Volume per atom of FeNiB2 (Pmn2_1) as a function of biaxial strain in the (001) plane

Here the volume per atom of FeNiB2 (Pmn2_1) should come out at 7.80 Å³, within 0.02 Å³. The unknown is the biaxial strain in the (001) plane. We search for it with PBE runs in VASP. Runs are only possible at -2.4, -1.2, 0, +1.2 and +2.4 %.

To begin, we take 0 %. This yields 7.92 Å³. The current value is too high. It is known that stretching a crystal usually gives it more volume. This points towards −2.4 %, which gives 7.71 Å³. On a straight line through the last two results, the target lies at about −1.4 %. At −1.2 %, the nearest available setting, we get 7.81 Å³. The result falls within the tolerance. No further runs are needed.

Here are all the runs from this section, listed in the order they were made.

| strain (%) | volume per atom (Å³) |
|---|---|
| 0 | 7.92 |
| −2.4 | 7.71 |
| −1.2 | 7.81 |